# Finding the biaxial strain in the (100) plane that gives ZrTiW2Si4 (Pmm2) the density we want

The question here is simple: which biaxial strain in the (100) plane gives ZrTiW2Si4 (Pmm2) a density of 8.04 g/cm³, to within 0.01 g/cm³? We answer it step by step with PBE calculations in CP2K 2026.2. Runs are possible at -0.5, 0, +0.5 and +1 %, and at no other settings in between or beyond these.

We begin at 0 %, which gives 8.12 g/cm³.

At the moment the value is too high. It helps to recall that stretching a crystal usually lowers its density. Following this, we choose +1 %, and the result is 8.04 g/cm³. That falls within the tolerance, and the search is complete.